Here we search 13 crystals that contain scandium for an effective electron mass of 0.25 mₑ, to within 0.01 mₑ. Each candidate is calculated in turn with PBE, using FLEUR. The structures used here had been relaxed beforehand with a different method, PBEsol. Each candidate's band gap is available from earlier work, summarised here:

\begin{tabular}{lrr}
\hline
candidate & structure & band gap (eV) \\
\hline
Sc2AlInN4 & P4/mmm & 0.86 \\
Y2ScInN4 & R-3m & 0.83 \\
YSc2InN4 & Pmm2 & 0.75 \\
LuScAl2O6 & P-3m1 & 3.97 \\
ScAlInN3 & P3m1 & 1.70 \\
Sc3GaIn2N6 & P2/m & 1.37 \\
YScGaN3 & Cmmm & 0.51 \\
YSc2InN4 & I-4m2 & 0.76 \\
Y3Sc2GaN6 & P3m1 & 0.32 \\
ScTaO4 & P2\_1 & 3.23 \\
ScAlInN3 & Cm & 1.71 \\
Sc2GaN3 & P-3m1 & 0.79 \\
Sc5AlN6 & Cm & 0.70 \\
\hline
\end{tabular}

The choice is guided by a trend seen earlier for crystals that contain scandium: those with a larger band gap tend to have a larger effective electron mass. The first candidate is LuScAl2O6, with an effective electron mass of 0.42 mₑ. Above target. Next is ScTaO4, chosen for its smaller band gap (3.23 eV), and it gives 1.99 mₑ. The value for ScTaO4 drifted away from the target despite its band gap. So band gap is not all that matters, and the search carries on. Since the result is too high, the next candidate has a smaller band gap. Y3Sc2GaN6, with 0.32 eV, gives 0.25 mₑ. This crystal fits the target, and the search ends here.